We search 14 films with (0001) faces for an ionisation energy of 3.56 eV, within 0.20 eV. Each candidate is calculated in turn with PBE in Quantum ESPRESSO.

The table below gives the band gap of every candidate. These values come from earlier calculations.

| candidate | crystal structure | film | band gap (eV) |
|---|---|---|---|
| ScInO3(0001) | R-3 | 4.8 Å | 2.1 |
| MgSiO3(0001) | R-3 | 4.6 Å | 3.2 |
| Si15Sb2N18(0001) | – | 7 Å, Sb at the surface | 1.5 |
| Mg2TiSnO6(0001) | – | 9 Å, Sn at the surface | 2.1 |
| SrCd2P2(0001) | – | 15 Å, Cd at the surface | 0.7 |
| K2O(0001) | P-3 | 18.1 Å | 0.6 |
| AlGaO3(0001) | R-3 | 17.9 Å | 3.6 |
| Mg2TiGeO6(0001) | – | 9 Å, Ge at the surface | 3.4 |
| Al2GaBiO6(0001) | – | 9 Å, Bi at the surface | 3.3 |
| Li3Sb(0001) | P6_3/mmc | 4.2 Å | 1.3 |
| SiO2(0001) | P3_121 | 11.0 Å | 3.7 |
| La2I3Cl3(0001) | – | 9 Å, I at the surface | 2.3 |
| SnO2(0001) | P3_121 | 8.5 Å | 1.8 |
| La2Cl3F3(0001) | – | 9 Å, F at the surface | 4.4 |

Earlier work on films with (0001) faces shows a trend. A larger band gap mostly comes with a higher ionisation energy. The next candidate is chosen with this in mind.

The first candidate is AlGaO3(0001). Its ionisation energy comes out at 6.52 eV. Since the result is too high, Si15Sb2N18(0001) comes next. Its band gap of 1.5 eV is smaller. The calculation gives 5.21 eV. This lies above the target. We therefore try K2O(0001), whose band gap is smaller, at 0.6 eV. Its result is 1.82 eV. A straight line through the last two results puts the target at a band gap of about 1.1 eV. Of the crystals left, Li3Sb(0001) comes nearest, with 1.3 eV. It gives 3.06 eV. The search ended without a match. The results so far and the search rule place the wanted crystal at a band gap between 1.3 eV and 1.5 eV. No untried candidate falls in that range. The closest result was that of Li3Sb(0001), at 3.06 eV.